## Matching a wanted formation energy among crystals that contain molybdenum

Using rev-vdW-DF2 in Quantum ESPRESSO, we calculate the formation energy of 13 crystals that contain molybdenum one by one until one reaches -0.7148 eV/atom within 0.0300 eV/atom.

The table lists the volume per atom of each candidate as obtained in earlier calculations.

```
candidate,structure,volume per atom (Å³)
HfMoPb2S4,P-6m2,22.50
Mo2Te2SeS,P-6m2,22.19
WMo3Se8,Pmm2,20.59
W2Mo2Te7Se,Pm,25.51
ReMo3Se3S5,P3m1,18.70
Nb3MoS8,Pmm2,19.10
WMoS4,P-6m2,17.99
Nb2WMoSe8,Imm2,21.31
HfMoTe2S2,P3m1,23.42
WMoTe3S,P3m1,23.43
ReMoSn2S8,P3m1,20.14
Mo2TeSe2S,P3m1,20.94
ReMoS4,Cm,17.66
```

Earlier results show that for crystals that contain molybdenum the volume per atom and the formation energy mostly rise together: a larger volume per atom, a higher formation energy. The choice follows this rule. Starting with W2Mo2Te7Se, we obtain a formation energy of -0.1837 eV/atom. Too high. We move to a smaller volume per atom and take Mo2TeSe2S (20.94 Å³), which gives -0.6178 eV/atom. A straight line through the last two results puts the target at a volume per atom of about 19.92 Å³. Of the remaining candidates, ReMoSn2S8 comes nearest (20.14 Å³) and gives -0.3898 eV/atom. With ReMoSn2S8, the value moved away from the target despite the guide, so volume per atom does not account for everything. Further candidates follow. Since the value is too high, we pick ReMoS4, whose volume per atom is smaller at 17.66 Å³. The result is -0.7428 eV/atom. With the target, -0.7148 eV/atom, met, this is the crystal sought. The search ends after four runs.